Using VASP with r2SCAN+rVV10, we calculate the ionisation energy of 8 sheets that contain bromine one by one until one comes to 7.2 eV, within 0.1 eV.

The table lists the mean nearest-neighbour distance for each candidate, taken from earlier calculations.

```
candidate,form,mean nearest-neighbour distance (Å)
CrSBr,2 layers,2.4280
NiBr2,3 layers,2.5376
Bi2BrClO2,single layer,2.5842
CdBr2,single layer,2.7876
CrCoS2Br2,2 layers,2.3387
PbBr2,2 layers,3.0304
CrBr3,2 layers,2.5038
TiBr2,single layer,2.5956
```

Among sheets that contain bromine, a larger mean nearest-neighbour distance has mostly gone with a higher ionisation energy in earlier results, and the search uses this as a guide.

First, CrBr3: the result is 6.9 eV.

The value is short of the target, so we pick TiBr2, whose mean nearest-neighbour distance is larger at 2.5956 Å. The calculation gives 4.6 eV.

Against the rule of thumb, TiBr2 took the value further from the target. The mean nearest-neighbour distance alone does not decide the outcome, and we go on. Since the value is below the target, we turn to PbBr2, with a larger mean nearest-neighbour distance of 3.0304 Å. It returns 7.2 eV.

The result is close enough to 7.2 eV, and this crystal completes the search.